The mean nearest-neighbour distance of CoNiCu (Cm) was to be brought to 2.403 Å, within 0.002 Å, by choice of the strain along [010] under uniaxial stress. The runs used PBEsol in VASP. Only the settings -3, -2, -1 and 0 % were available for the runs.

The run at 0 % came first and gave 2.421 Å.

The result up to this point was too high, and stretching a crystal usually moves its atoms apart. The search therefore went on with -1 %, which gave 2.416 Å.

The last two runs, joined by a straight line, met the target near -3.6 %. The next run used -3 %, as near as was available, and gave 2.385 Å.

A straight line through the last two runs reached the target at about -1.8 %. The nearest setting available, -2 %, gave 2.402 Å.

That met the target of 2.403 Å within the tolerance, so the search stopped.

All runs described above are listed below in the order in which they were made.

```
strain (%),mean nearest-neighbour distance (Å)
0,2.421
-1,2.416
-3,2.385
-2,2.402
```